Target: an elastic constant C11 of 377 GPa, within 10 GPa. Candidates: 9 crystals that contain molybdenum. Method: MACE-MPA-0 in MACE 0.3.16, one calculation per candidate. From previous calculations, the formation energy of every candidate is known. The table lists them.

```
candidate  structure  formation energy (eV/atom)
Nb3W2Mo         P3m1                       −0.06
TiMoCN          P3m1                       −0.63
CrMoB2         I-4m2                       −0.48
VCrMo2N4       P-6m2                       −0.56
Ru4WMo3        P-6m2                        0.08
AgMo         WC type                        0.55
NiMoSi2       P4/mmm                       −0.32
CrMo3C2N2      P-3m1                       −0.15
CuAgIrMo        P3m1                        0.10
```

For crystals that contain molybdenum, earlier data suggest the formation energy and the elastic constant C11 mostly move in opposite directions: a higher formation energy usually means a lower elastic constant C11. This steers the search. First up is CuAgIrMo, which gives 258 GPa. Since the value falls short, we turn to CrMo3C2N2, with a lower formation energy of −0.15 eV/atom. The result is 598 GPa. Using a linear estimate, a formation energy of about 0.01 eV/atom should hit the target. The best match left is Nb3W2Mo, with −0.06 eV/atom, and its result is 377 GPa. This crystal meets the target, so the search is done.